The effective hole mass of 9 crystals of space group P3m1 is computed candidate by candidate at the GLLB-SC level in GPAW 26.7.0 until a value of 0.268 mₑ within 0.010 mₑ is obtained. The crystal structures were not relaxed in these calculations but taken from a prior relaxation with r2SCAN. Earlier calculations provide the minimum direct gap of every candidate, and these values are collected below.

| candidate | minimum direct gap (eV) |
|---|---|
| Zn3HgTe4 | 0.8 |
| Si7SnC8 | 3.2 |
| Zn3HgS4 | 1.9 |
| MgPbTeSe | 2.8 |
| Al2AsP | 3.2 |
| Zn3HgSe4 | 0.9 |
| Mg5HgS6 | 2.7 |
| TiZnN2 | 2.6 |
| Cd6Te3Se2S | 0.7 |

Among crystals of space group P3m1, a larger effective hole mass has mostly been found together with a larger minimum direct gap in earlier work. The selection is guided accordingly.

Calculation of the first candidate, Si7SnC8, gives 0.696 mₑ.

Since this result is too high, a crystal with a smaller minimum direct gap is selected next: Cd6Te3Se2S, with 0.7 eV, which gives 0.269 mₑ.

With this value, the target of 0.268 mₑ is reached, and this crystal was taken as the answer after two runs.